Screening crystals that contain nickel for a target minimum direct gap

We search 8 crystals that contain nickel for a minimum direct gap of 2.11 eV, within 0.04 eV, running MS2 in GPAW on a single candidate at each step. Earlier calculations provide the following values of the mean nearest-neighbour distance for the candidates.

```
candidate	mean nearest-neighbour distance (Å)
YNiSb (half-Heusler)	2.7199
ZrNiSn (half-Heusler)	2.6314
HfNiSn (half-Heusler)	2.6128
ScNiSb (half-Heusler)	2.6169
Sr2NiTeO6 (C2/m)	2.0328
TiNiSn (half-Heusler)	2.5444
LuNiSb (half-Heusler)	2.6678
Sr2NiTeO6 (Immm)	2.0594
```

Earlier results for crystals that contain nickel show that those with a larger mean nearest-neighbour distance mostly have a smaller minimum direct gap. This guides the choice of the next candidate.

First, we calculate HfNiSn and obtain 1.13 eV.

To bring the result up toward the target, we choose a smaller mean nearest-neighbour distance: Sr2NiTeO6 (C2/m) with 2.0328 Å, giving 2.13 eV.

That identifies the crystal in question, which ends the search after two runs.